Using PBEsol in VASP, I searched for the strain along [100] under uniaxial stress at which Ti2TaNbV4Si8 (Amm2) has a mean nearest-neighbour distance of 2.5523 Å, within 0.0006 Å. My runs can be set up at -2.4, -1.6, -0.8 and 0 % and nowhere else.

At 0 %, the first run gives 2.5593 Å. So far the value is too high. Since stretching a crystal usually moves its atoms apart, I moved to -1.6 %, which gives 2.5522 Å. I accepted this value, since it lies within the tolerance, and made no further runs.